Question: which of 10 crystals that contain yttrium has an effective hole mass of 0.47 mₑ, within 0.03 mₑ? The effective hole mass is calculated with PBE in CP2K, one candidate at a time. Earlier calculations give the band gap of each candidate:

```
candidate  structure  band gap (eV)
YSc2GaN4         R3m           0.56
Y3C2I          P-3m1           0.33
YAl4N5          I4/m           2.50
YAl2InO6         R32           2.17
YScAl2O6      P2_1/c           3.28
YSc2GaN4        P2/m           0.55
YScN2           P3m1           1.47
LuYH6O6          P-6           3.92
YScInN3         I4mm           0.66
Y2Te2O         P-6m2           0.56
```

The choice follows a trend seen in earlier results for crystals that contain yttrium. There, a larger band gap mostly means a larger effective hole mass.

Starting with YScAl2O6 gives an effective hole mass of 1.54 mₑ.

That is too high. So the next candidate has a smaller band gap: Y3C2I, with 0.33 eV. It gives 0.33 mₑ.

By a straight line through the two latest results, the target lies near a band gap of 0.67 eV. YScInN3 is closest among the rest, at 0.66 eV, and gives 0.37 mₑ.

A linear estimate from the last two results gives a band gap of about 1.49 eV. The nearest candidate left is YScN2 (1.47 eV). Result: 0.48 mₑ.

This is the one that was looked for, with the target of 0.47 mₑ met.